Sb2Te3 (C2/m) and its density: a scan of pressure

Runs with PBE+D3(BJ) in VASP 6.6.1 are used to determine the pressure at which Sb2Te3 (C2/m) has a density of 7.4 g/cm³, within 0.1 g/cm³. Results can only be obtained for 0, 1, 2 and 4 GPa.

Starting at 0 GPa, the result is 6.7 g/cm³. At this stage the result is too low. It is known that pressure raises the density, so the search moved to 1 GPa, which gave 6.9 g/cm³. The last two runs, joined by a straight line, reach the target at approximately 3.5 GPa. The next run is therefore at 4 GPa, which gives 7.4 g/cm³. This lies within the tolerance, so the search ends here.

Below is the full set of runs, listed in the order performed.

| pressure (GPa) | density (g/cm³) |
|---|---|
| 0 | 6.7 |
| 1 | 6.9 |
| 4 | 7.4 |